Calculations with LDA in VASP 6.6.1 were used to find the thickness of a film with (100) faces that brought the density of states near the Fermi level of WMoSi4 (C2/m) to 0.55 states/eV per atom, within 0.04 states/eV per atom. Before these runs, the structures had been relaxed using PBEsol. Runs were possible only at 3.9, 7.8, 11.7 and 15.6 Å.

The first run, at 15.6 Å, gave 0.31 states/eV per atom. The result of the first run, made at an end of the range of settings, was too low. That left only the settings on one side. 7.8 Å was tried next and gave 0.56 states/eV per atom. The result lay within the tolerance, so the search stopped there.